Out of 12 crystals of space group Fm-3m, I wanted one whose degree of spin polarisation near the Fermi level came to 58.23 % within 3.00 %. I ran PBE calculations in GPAW 26.7.0, one candidate after another. All structures had been relaxed with PBEsol first, and the calculations here were done on those. The table below gives the known mean atomic mass of each candidate.

| candidate | mean atomic mass (u) |
|---|---|
| K3CoF6 | 29.0 |
| Ba2CaOsO6 | 60.1 |
| Ba2SrIrO6 | 65.0 |
| K2MoCl6 | 43.0 |
| Sr2CdOsO6 | 57.4 |
| Sr2CuWO6 | 51.9 |
| HfRuSn2O6 | 61.3 |
| Ni3Pd | 70.6 |
| SrRu2PbO6 | 59.3 |
| ReWPb2O6 | 88.0 |
| Ba2TaRuO6 | 65.3 |
| Fe3Pd | 68.5 |

In earlier results for crystals of space group Fm-3m, the degree of spin polarisation near the Fermi level was mostly lower when the mean atomic mass was higher, which I used to pick the next candidate. The search began with ReWPb2O6, for which I got 16.84 %. Too low, so I moved to a lower mean atomic mass and tried Ni3Pd, whose mean atomic mass is 70.6 u. The result was 56.61 %. The result was within the tolerance, so the search among the crystals ended here after two runs.